Task: pick out, from 15 crystals that contain arsenic, one with a maximum zone-centre phonon frequency without LO shift of 428 cm⁻¹ (within 20 cm⁻¹). The maximum zone-centre phonon frequency without LO shift comes from PET-OMAD-S runs in UPET, one crystal per run. For each candidate we already have the mean atomic mass:

| candidate | structure | mean atomic mass (u) |
|---|---|---|
| B4SbAs2P | Pmm2 | 43.2 |
| Mo2BAs | P-6m2 | 69.4 |
| Ga4SbAsP2 | I-42m | 67.2 |
| YZn3As2P | P-6m2 | 66.6 |
| AlIn2SbAs2 | Cm | 88.0 |
| GaMoAs | I4mm | 80.2 |
| V6AsN2 | P312 | 45.4 |
| In2AsP | I-42d | 83.9 |
| MgSnAs2 | P3m1 | 73.2 |
| Al3Ga2Sb4As | Imm2 | 78.2 |
| Zn2PbAsP | P4mm | 88.8 |
| MoAsP | Cmc2_1 | 67.3 |
| Al4SbAs2P | Pmm2 | 51.3 |
| ScTaZnAs | Pmmn | 91.6 |
| AlB2As3 | I-4m2 | 45.6 |

Earlier results for crystals that contain arsenic show a pattern. Those with a higher mean atomic mass mostly have a lower maximum zone-centre phonon frequency without LO shift. This guides our choice.

1. We begin with B4SbAs2P. It gives 743 cm⁻¹.
2. That is too high. So we pick a crystal with a higher mean atomic mass: MgSnAs2, whose mean atomic mass is 73.2 u. It gives 324 cm⁻¹.
3. A straight line through the last two results puts the target at a mean atomic mass of about 65.8 u. Of the candidates left, YZn3As2P comes nearest, at 66.6 u, and it gave 385 cm⁻¹.
4. The result is below the target. We move to Al4SbAs2P, with a lower mean atomic mass of 51.3 u. Its result is 409 cm⁻¹.

This is the crystal we were looking for.